## Dependence of the volume per atom of Al6CuRu2 (C2/m) on strain along [100] under uniaxial stress

The aim was to find the strain along [100] under uniaxial stress that brings the volume per atom of Al6CuRu2 (C2/m) to 13.71 Å³, within 0.01 Å³. The calculations used r2SCAN in VASP. The calculations are limited to -1.2, 0, +1.2 and +2.4 %.

A first calculation at 0 % yielded 13.78 Å³. So far the result is too high. It is known that stretching a crystal usually gives it more volume. The search therefore moves to -1.2 %. There the value is 13.71 Å³. This meets the tolerance. In total, the search required two runs.